**Selecting a crystal by formation energy from a set of crystals that contain niobium**

Using MACE-MPA-0 calculations in MACE 0.3.16, one crystal at a time, we look among 15 crystals that contain niobium for a formation energy of −2.361 eV/atom, within 0.100 eV/atom.

Earlier calculations give the mean nearest-neighbour distance of each candidate, as listed in the table below.

```
candidate,structure,mean nearest-neighbour distance (Å)
Ba2NbGaO6,P4/mmm,2.174
ZrNb5N6,P-6m2,2.223
Nb6As5P,P-62m,2.584
Ta4NbW3C4,Pm,2.151
NbGaO4,Cmmm,2.008
LiNbS3,R3c,2.363
Y2TaNbO8,P1,2.042
Nb2O5,Pmmn,1.886
Nb2NiSi2,Immm,2.421
Ta2Nb2AsP3,Pm,2.528
NbSi4SnC4,Imm2,2.025
TiNbPb2O6,P4/mmm,2.161
YNbO4,P4/nbm,1.992
Ta3Nb3As2P4,Cm,2.530
Nb2Co3Ir3,P-4m2,2.670
```

The search is guided by a trend seen in earlier results for crystals that contain niobium. In these, the ones with a larger mean nearest-neighbour distance mostly have a higher formation energy as well.

First we calculate Nb2Co3Ir3 and obtain a formation energy of −0.356 eV/atom. Since the result is too high, we choose ZrNb5N6, whose mean nearest-neighbour distance of 2.223 Å is smaller. The calculation gives −1.205 eV/atom. The value lies above the target, so the next candidate should have a smaller mean nearest-neighbour distance. We take NbGaO4, with 2.008 Å, and obtain −2.385 eV/atom. The result meets the condition, so this is the crystal sought, found after three runs.